Finding the biaxial strain in the (0001) plane that gives MgMoN2 (P6_3/mmc) a prescribed minimum direct gap

Calculations with G0W0@PBEsol in VASP are used to determine the biaxial strain in the (0001) plane at which the minimum direct gap of MgMoN2 (P6_3/mmc) equals 1.940 eV, within 0.020 eV. The calculations were performed on structures previously relaxed with PBEsol. Only a limited set of settings is available for the calculations, namely -1.5, 0, +1.5 and +3 %.

The first run, at 0 %, gives 2.167 eV. The value exceeds the target, but one run does not show which way to go. A further run at +1.5 % is made, and 2.033 eV is obtained. If the last two points are joined by a straight line, the target is met at roughly +2.5 %. At +3 %, the nearest setting that can be used, the result is 1.946 eV. Since this lies within the tolerance, no further run is needed.